To find out which share of Te replaced by S brought the density of PdTe2 (Pa-3) to 6.7 g/cm³ (within 0.1 g/cm³), I did a series of calculations in VASP with PBE. The set of settings open to calculation was 0, 12.5, 62.5, 87.5 and 100 %, and nothing else.

The first run, at 100 %, gave 5.4 g/cm³.
The result from the first run, made at an end setting, was too low. Because no setting existed past that end, the search could only continue in one direction, and 87.5 % gave 5.8 g/cm³.
Drawing a straight line through the last two results put the target at roughly 59 %, so I ran the closest available setting, 62.5 %. It gave 6.7 g/cm³.
That matched the target of 6.7 g/cm³ within the tolerance, so I stopped.